# Search among crystals that contain cobalt for a crystal with a given density

The question is which of 12 crystals that contain cobalt has a density of 10.610 g/cm³, within 0.300 g/cm³. I calculate the density for one candidate at a time with PBEsol in VASP.

The table lists the known mean atomic mass of each candidate.

| candidate | structure | mean atomic mass (u) |
|---|---|---|
| Co2RhIr | P2/m | 103.25 |
| V2CoNiSi2 | R3m | 45.95 |
| CoRu | P-6m2 | 80.00 |
| Co4NiSi10 | I4/m | 38.35 |
| Co5Ru3 | P3m1 | 74.73 |
| CoNiPtSi6 | Imm2 | 53.47 |
| CoAuAs | P-62m | 110.27 |
| TiTa3Co8 | P3m1 | 88.52 |
| La2CoSiO6 | P4/mmm | 46.08 |
| Co3Ni4Si4 | P3m1 | 47.63 |
| CoAu2Sn | P4mm | 142.90 |
| CoAuSn8 | C222 | 120.56 |

For crystals that contain cobalt, earlier results show the mean atomic mass and the density mostly rising together: a higher mean atomic mass, a higher density. I choose the candidates with this in mind.

The first candidate is Co2RhIr, which gives 13.468 g/cm³. With the result above the target, I go to a lower mean atomic mass and calculate Co5Ru3 (74.73 u). It gives 10.685 g/cm³. The result is close enough to 10.610 g/cm³, so this crystal is my answer.